**Finding the pressure that gives HgCdTe2 (P3m1) the wanted lattice parameter c**

Here the target is a lattice parameter c of 7.600 Å for HgCdTe2 (P3m1), within 0.010 Å, and the quantity we vary is the pressure. Calculations are done with PW91 in SIESTA 5.4.2. Keep in mind that calculations are available only at 0, 1, 2 and 4 GPa, so the answer has to be one of these settings.

A first run at 2 GPa gives 7.544 Å.

So far the result is too low. Recall that pressure usually shortens the lattice parameters. Following that, we try 1 GPa next and obtain 7.604 Å.

The result lies within the tolerance, and we are done.

If we interpolate between the runs, we expect precisely 7.600 Å at about 1.07 GPa.